Matching a wanted mean nearest-neighbour distance within crystals of space group Pmmn

Among 9 crystals of space group Pmmn, one with a mean nearest-neighbour distance of 2.483 Å, within 0.030 Å, is sought. Candidates are calculated one at a time with PBEsol in VASP 6.6.1.

The mean atomic mass of each candidate is already known:

```
candidate	mean atomic mass (u)
NaCoO2	28.5
CaMnO2	31.8
AgRu	104.5
Ag2AuSn	132.9
TiV	49.4
Nb2Se5	83.0
Nb2S5	49.4
Nb2O5	38.0
TiAl2	33.9
```

The choice is guided by earlier results for crystals of space group Pmmn: where the mean atomic mass is higher, the mean nearest-neighbour distance is mostly larger as well.

The first candidate is Ag2AuSn, with a mean nearest-neighbour distance of 2.900 Å. The result is too high, so Nb2Se5 follows, with a lower mean atomic mass of 83.0 u. It yields 2.392 Å. Too low. Next is AgRu, whose mean atomic mass is higher at 104.5 u, giving 2.677 Å. Search ended without a match after three runs. From the results and the search rule, the wanted crystal should have a mean atomic mass between 83.0 u and 104.5 u, but no untried candidate falls in that range. Closest result: Nb2Se5, at 2.392 Å.